Out of 10 crystals that contain hafnium, the aim was to find one with a mean nearest-neighbour distance of 1.7951 Å, allowing 0.0300 Å. Candidates were calculated one after another with PBEsol in VASP.

Before any runs were made, the mean atomic mass of every candidate was available, and the table listed it.

```
candidate            mean atomic mass (u)
ZrHfMo2Si2 (Pmc2_1)                    86
ZrHfSi2 (P4/mmm)                       81
ZrHf3O8 (Cmmm)                         63
Hf4GaN3 (P6_3/mmc)                    103
HfSi3O8 (P3m1)                         33
HfW2CN2 (P3m1)                         98
Mg3Hf4SnO12 (Im-3)                     55
ZrHfN2O (Cm)                           63
HfTiIr6 (Fm-3m)                       172
Sr3HfTiO7 (I4mm)                       50
```

Among crystals that contain hafnium, earlier results showed that the mean nearest-neighbour distance was mostly larger where the mean atomic mass was higher. The search followed this trend.

The first candidate was HfTiIr6, whose mean nearest-neighbour distance came out as 2.7434 Å.

The last value exceeded the target, so ZrHf3O8, with its lower mean atomic mass of 63 u, was calculated next, giving 2.1740 Å.

Since the last result was too high, a candidate with a lower mean atomic mass was taken. For HfSi3O8 (33 u), 1.6395 Å was obtained.

Treating the last two results as lying on a straight line suggested a mean atomic mass of about 42 u, so Sr3HfTiO7, with 50 u, was calculated next, yielding 2.1230 Å.

The search was closed after four runs. Based on what had been computed and on the rule that steered the choice of candidates, a mean atomic mass between 33 u and 50 u was expected for the wanted crystal. No untried candidate fell between those bounds. The result nearest to the goal was 1.6395 Å, obtained for HfSi3O8.